Aim: among 13 crystals that contain lead, find one with an elastic constant C44 of 43.4 GPa, within 2.0 GPa. Candidates are calculated one by one with MACE-MPA-0+D3(BJ) in MACE.

Earlier calculations already provide the formation energies of the candidates, shown here:

```
candidate,structure,formation energy (eV/atom)
Zn2PbI6,R3m,-0.83
Ba2ZrPbO6,P4/mmm,-2.70
LaTaPb2O6,R-3,-2.53
CaTi3Pb2O9,P4mm,-2.79
Mg2Pb3SeS4,R3m,-0.93
Cd2PbI6,R3m,-0.92
ZnPb3O4,P4mm,-1.23
Hg2PbI6,R3m,-0.69
Ba2TiPbO6,Fm-3m,-2.62
TiSnPb2O6,Fm-3m,-2.06
TiPbSeO2,P4/mmm,-1.73
CsPbBr2Cl,P4/mmm,-1.61
Sr2TiPbO6,Fm-3m,-2.61
```

For crystals that contain lead, earlier results suggest that the elastic constant C44 is mostly lower where the formation energy is higher, so the choice follows the formation energy.

1. First candidate: TiPbSeO2, with an elastic constant C44 of 24.3 GPa.
2. Since the result falls short of the target, the next candidate is chosen with a lower formation energy. This is LaTaPb2O6, with a formation energy of -2.53 eV/atom, and its calculation yields 41.5 GPa.

With this result the search has found its crystal, after two runs.